The aim is to find the biaxial strain in the (001) plane at which PtS (P4_2/mmc) has a strain normal to the plane of 0.879 %, within 0.100 %. The strain normal to the plane is calculated with WC in GPAW. The available settings are limited to -1.5, -0.75, +0.75 and +1.5 %.

The first run, at -0.75 %, gives 0.649 %.
So far the value is too low. The next setting, -1.5 %, is chosen on the side indicated by the fact that a crystal that is stretched in a plane usually gets thinner across it, and it gives 1.306 %.
The search ends without a match. Settings -1.5 % and -0.75 % are neighbours and bracket 0.879 %, yet both results fall outside the tolerance. The nearest result is 0.649 %, from -0.75 %, and a straight line between the two gives the target at roughly -1.01 %.